# Search over share of Al replaced by In for a chosen Young's modulus of Al2S3 (R-3c)

The Young's modulus of Al2S3 (R-3c) depends on the share of Al replaced by In, and PBEsol runs in the unnamed code are used to find where it reaches 67 GPa, within 4 GPa. Runs are available only at the following settings: 0, 25, 50, 75 and 100 %.

The initial run is made at 25 % and gives 118 GPa. This is too high, and one run does not show which way to go. A second run at 0 % gives 143 GPa. From the last two runs, a linear estimate places the target at about 76 %. At 75 %, the nearest setting available, the result is 82 GPa. A straight line through the last two runs reaches the target at about 93 %. The nearest available setting is 100 %, which gives 68 GPa. That lies within the tolerance, which ends the search.